We ask which of 13 crystals that contain strontium has a mean nearest-neighbour distance of 1.9903 Å, within 0.0400 Å. We compute the mean nearest-neighbour distance for one candidate at a time with PBE in VASP.

We list the candidates together with their known mean atomic masses.

\begin{tabular}{lr}
\hline
candidate & mean atomic mass (u) \\
\hline
BaSrIn4As4 (P-3m1) & 98 \\
SrMoGeO6 (P312) & 39 \\
Sr2LaTaO6 (P4/mmm) & 59 \\
Cs2Sr2Br3Cl3 (P-4m2) & 79 \\
Sr3Mg2Zr3 (P-4m2) & 73 \\
Sr2NbSnO6 (C2/m) & 48 \\
Sr2NbFeO6 (P4/mmm) & 42 \\
Sr3HfMoO7 (I4mm) & 54 \\
SrHfMoO6 (F-43m) & 51 \\
SrLi4Te2Br2 (P4/mmm) & 59 \\
Sr3HfMn2O9 (P4/mmm) & 46 \\
Sr2HfTaO6 (C2/m) & 63 \\
Sr2HfPbO6 (I4/m) & 66 \\
\hline
\end{tabular}

Earlier results for crystals that contain strontium show that a higher mean atomic mass mostly goes with a larger mean nearest-neighbour distance. This trend guides the choice of candidates.

Our first candidate, Sr3HfMoO7, yields 2.1725 Å. The result is too high. We therefore pick a crystal with a lower mean atomic mass: Sr2NbSnO6, at 48 u. It gives 2.1323 Å. The value lies above the target, so we move to a lower mean atomic mass. Sr2NbFeO6 has 42 u and gives 2.1172 Å. This exceeds the target. The next candidate has a lower mean atomic mass. We choose SrMoGeO6, with 39 u, which yields 1.9964 Å. This crystal is therefore the one sought, and the search ends.